# Finding a crystal with a given electron affinity among films with (11-20) faces

Using PW91 in GPAW, we look through 9 films with (11-20) faces one by one for an electron affinity of 1.3 eV, within 0.1 eV. Before these calculations, all structures had been relaxed using PBEsol. From previous calculations, the band gap of each candidate is as follows.

```
candidate	crystal structure	film	band gap (eV)
TiSiC2(11-20)	P3m1	8.1 Å	0.987
Ga2AsP(11-20)	R3m	3.9 Å	1.761
BaCaF4(11-20)	R-3m	6.2 Å	5.243
Zn2Si2Sb2AsP(11-20)	–	8 Å, P at the surface	0.393
GaInAsP(11-20)	P3m1	8.1 Å	1.557
InN(11-20)	wurtzite	3.5 Å	1.247
BeO(11-20)	wurtzite	10.8 Å	6.038
ScGaN2(11-20)	P3m1	6.7 Å	2.025
ZnHgSe2(11-20)	P3m1	8.3 Å	1.290
```

In earlier work on films with (11-20) faces, the electron affinity has generally been smaller where the band gap is larger, so we pick candidates with that in mind.

1. The search begins with TiSiC2(11-20), giving 3.4 eV.
2. The result is too high. Choosing a larger band gap, we take BeO(11-20), whose band gap is 6.038 eV, and get 1.3 eV.

This is the crystal we were looking for, so the search ends here.